**Tuning the volume per atom of AlN (wurtzite) by biaxial strain in the (0001) plane**

Using MEAM in LAMMPS, we look for the biaxial strain in the (0001) plane at which the volume per atom of AlN (wurtzite) comes to 10.277 Å³, with a tolerance of 0.010 Å³. Our runs are limited to the settings -2.25, -1.5, -0.75 and 0 %.

We begin with a run at -0.75 %, which gives 10.360 Å³. So far the result is too high. We know that stretching a crystal usually gives it more volume. This points to -1.5 %, which yields 10.277 Å³. The result falls within the tolerance, so no further run is needed.